Target: a formation energy of -0.91 eV/atom, within 0.03 eV/atom. The candidates are 13 crystals that contain nickel. We run LDA calculations in SIESTA 5.4.2, one crystal after another.

Earlier calculations give the mean nearest-neighbour distance of each candidate. The table below lists them.

| candidate | mean nearest-neighbour distance (Å) |
|---|---|
| Ni2PdIrGe4 (Pm) | 2.38 |
| In2Ni3Pd3Sb2 (Pmm2) | 2.54 |
| CoNi2Pd (R3m) | 2.43 |
| NiCu2O4 (I4_1/a) | 1.84 |
| Zn4NiCu3 (I4/mmm) | 2.50 |
| CoNiIrSi6 (Imm2) | 2.31 |
| Ni3IrSi4 (Pm) | 2.28 |
| Ni3Pd (Cu3Au type) | 2.50 |
| TiNiSn (half-Heusler) | 2.52 |
| NiMo (R-3m) | 2.61 |
| Ni2Si (antifluorite) | 2.25 |
| Ni3PdSn4 (Pm) | 2.53 |
| NiPdPt2Si4 (Pm) | 2.36 |

For crystals that contain nickel, earlier results link mean nearest-neighbour distance and formation energy. A larger mean nearest-neighbour distance usually means a higher formation energy. The choice follows that link.

Candidate 1 is Ni3IrSi4. It gives -0.65 eV/atom. This is too high. So we pick a crystal with a smaller mean nearest-neighbour distance: Ni2Si, at 2.25 Å. It gives -0.41 eV/atom. Ni2Si went the wrong way. The mean nearest-neighbour distance alone does not decide the outcome. Since the value is too high, we look for a smaller mean nearest-neighbour distance. NiCu2O4 has 1.84 Å. It gives -0.90 eV/atom. This is the crystal the search was after. It took three runs to find it.